The question here is which of 10 crystals that contain zinc has a volume per atom of 16.5 Å³, within 0.5 Å³. The volume per atom is calculated with PBE in the unnamed plane-wave code, one candidate at a time. Here are the candidates with their mean atomic masses, which are known in advance:

| candidate | mean atomic mass (u) |
|---|---|
| Zn4S3O (I-42m) | 46.7 |
| CsZn (CsCl type) | 99.1 |
| ZnSn2N2 (P-3m1) | 66.2 |
| Zn8H (I-4m2) | 58.2 |
| Zn2SnN2 (P-6m2) | 55.5 |
| ZnGeO2 (R-3m) | 42.5 |
| ZnSe (P-6m2) | 72.2 |
| ZnO4 (P-6m2) | 25.9 |
| ZnBe4Te (I4/mmm) | 38.2 |
| ZnPtP2Te3 (R-3m) | 100.7 |

Among crystals that contain zinc, a higher mean atomic mass has mostly gone with a larger volume per atom in earlier results. That helped decide which candidate to try. The first calculation, for ZnPtP2Te3, gave 24.7 Å³. The result lies above the target. The next candidate was ZnSe, with a lower mean atomic mass of 72.2 u, and it gave 22.8 Å³. That is too high, so the next candidate has a lower mean atomic mass: Zn8H, with 58.2 u. It gave 14.5 Å³. From the two latest results, a straight line suggests a mean atomic mass of roughly 61.6 u. Among the remaining candidates, ZnSn2N2 is closest with 66.2 u. Its result was 16.7 Å³. That matches the target of 16.5 Å³ within the tolerance, so this is the crystal I was looking for. It took four runs to find it.